# Target longitudinal speed of sound in crystals of space group Cm that contain tin

The aim is to find which of 10 crystals of space group Cm that contain tin has a longitudinal speed of sound of 4.6 km/s, within 0.2 km/s. The longitudinal speed of sound is calculated for one candidate at a time with GFN1-xTB in tblite 0.8.0. For each candidate, the mean nearest-neighbour distance from earlier calculations is given below.

<table>
<tr><th>candidate</th><th>mean nearest-neighbour distance (Å)</th></tr>
<tr><td>Si5Ge3Sn2</td><td>2.454</td></tr>
<tr><td>Si7Ge4Sn3</td><td>2.450</td></tr>
<tr><td>Si8Ge3Sn</td><td>2.430</td></tr>
<tr><td>Ge3Sn2</td><td>2.511</td></tr>
<tr><td>Si5Ge8Sn3</td><td>2.473</td></tr>
<tr><td>Si4SnC5</td><td>1.925</td></tr>
<tr><td>Ge3Sn</td><td>2.503</td></tr>
<tr><td>Ge7Sn</td><td>2.498</td></tr>
<tr><td>Si5SnC6</td><td>1.924</td></tr>
<tr><td>Si2Ge3Sn</td><td>2.468</td></tr>
</table>

The candidates are crystals of space group Cm that contain tin. For such crystals of space group Cm that contain tin, earlier results link a larger mean nearest-neighbour distance with a lower longitudinal speed of sound in most cases. The choice relies on this link.

For the first candidate, Si2Ge3Sn, the longitudinal speed of sound comes out as 5.1 km/s. The value exceeds the target, so the search moves to a larger mean nearest-neighbour distance. Ge3Sn2, at 2.511 Å, gives 4.3 km/s. On a linear estimate, the target corresponds to a mean nearest-neighbour distance of about 2.495 Å. Among the candidates not yet tried, Ge7Sn is closest with 2.498 Å. Its result is 4.5 km/s. This crystal is the one that was looked for, and the search ends here.